Here the target is a band gap of 3.86 eV, within 0.20 eV. There are 13 crystals of three elements to choose from. We work through them one at a time with LDA in Elk 10.4.9. The structures were relaxed beforehand with PBEsol. The known values of mean atomic mass for the candidates are as follows.

| candidate | structure | mean atomic mass (u) |
|---|---|---|
| TiIr2W | P4/mmm | 154.0 |
| LiNi2Sn | Heusler | 60.8 |
| Al3As2P | I-4m2 | 43.6 |
| SnSiO4 | Cmmm | 35.1 |
| HgZnTe2 | P3m1 | 130.3 |
| B2SbAs | P-4m2 | 54.6 |
| Pd3Pt3Si2 | Pmmm | 120.1 |
| LiAlGe | half-Heusler | 35.5 |
| AlGa2As3 | I-4m2 | 65.2 |
| MgHF | half-Heusler | 14.8 |
| VFeBi | half-Heusler | 105.3 |
| LiAlO2 | R-3m | 16.5 |
| Cd2TeSe | P3m1 | 107.8 |

We use a rule from earlier results for crystals of three elements. A higher mean atomic mass usually comes with a smaller band gap. This guides the choice. We begin with HgZnTe2. It gives 0.00 eV. Too low. The next candidate should have a lower mean atomic mass. We take LiAlGe (35.5 u), which gives 0.00 eV. A lower mean atomic mass should bring the value up. So we try MgHF, at 14.8 u. The result is 3.97 eV. That is the crystal we wanted. It took three runs.